For ScInN2 (Cm), the share of In replaced by Al is sought that gives a mean nearest-neighbour distance of 2.26 Å, with a tolerance of 0.01 Å. All runs use r2SCAN in VASP. The protocol allows calculations at 0, 33.3, 66.7 and 100 % and at no intermediate or further settings.

At 100 % the first result is 2.09 Å. Since the result at the extreme setting was already too low, the search continues on the one remaining side with 33.3 %, which gives 2.19 Å.

Not far enough yet. The next setting, 0 %, lies further in the same direction and returns 2.26 Å. The value is within the tolerance, which ends the search after three runs.